Films with (010) faces that contain silicon: looking for a given work function

Out of 11 films with (010) faces that contain silicon, we want one whose work function comes to 4.524 eV, with a tolerance of 0.030 eV. The work function is computed with r2SCAN in the unnamed code, one candidate after another.

The table below lists the mean nearest-neighbour distance of each candidate, taken from earlier calculations.

| candidate | crystal structure | film | mean nearest-neighbour distance (Å) |
|---|---|---|---|
| Ni2Pd4Si3(010) | Amm2 | 21.2 Å | 2.35 |
| CoCuSi2(010) | – | 11 Å, Cu at the surface | 2.28 |
| Ti5Cu2Si3(010) | – | 9 Å, Cu at the surface | 2.45 |
| TaWSi4(010) | Cmmm | 8.0 Å | 2.53 |
| Ni4SiGe(010) | – | 10 Å, Ge at the surface | 2.30 |
| VCoSi(010) | Pnma | 7.0 Å | 2.27 |
| Co2NiPtSi4(010) | – | 12 Å, Ni at the surface | 2.26 |
| Pd5PtSi3(010) | Amm2 | 16.7 Å | 2.42 |
| TiSi2(010) | Immm | 8.5 Å | 2.59 |
| Pd2SiGe(010) | Pmc2_1 | 6.3 Å | 2.43 |
| Th3ZrSi2Ge2(010) | – | 12 Å, Zr at the surface | 2.80 |

We can use a trend from earlier results here. For films with (010) faces that contain silicon, those with a larger mean nearest-neighbour distance mostly have a smaller work function.

1. We start with CoCuSi2(010), which gives 3.963 eV.
2. Since the result is too low, the next candidate should have a smaller mean nearest-neighbour distance. We take Co2NiPtSi4(010) (2.26 Å) and get 4.524 eV.

This is the one we were looking for, found after two runs.